**Setting the volume per atom of Ni4SiGe (Pmc2_1) by biaxial strain in the (100) plane**

For Ni4SiGe (Pmc2_1), the biaxial strain in the (100) plane is varied until the volume per atom equals 10.762 Å³ within 0.010 Å³. Each run is a PBEsol calculation in VASP. Calculations can be carried out for -2.4, -1.6, -0.8 and 0 % only, and at no other setting.

A first calculation at 0 % returns 11.048 Å³. Status: too high. Because stretching a crystal usually gives it more volume, the search moves to -0.8 %, which yields 10.956 Å³. The last two runs, joined by a straight line, give an estimate of about -2.49 %. The next run is at -2.4 %, the nearest setting available, and gives 10.768 Å³. This is within tolerance of the target, and the search ends.

The table below lists every run described above, in order of execution.

```
strain (%)	volume per atom (Å³)
0	11.048
-0.8	10.956
-2.4	10.768
```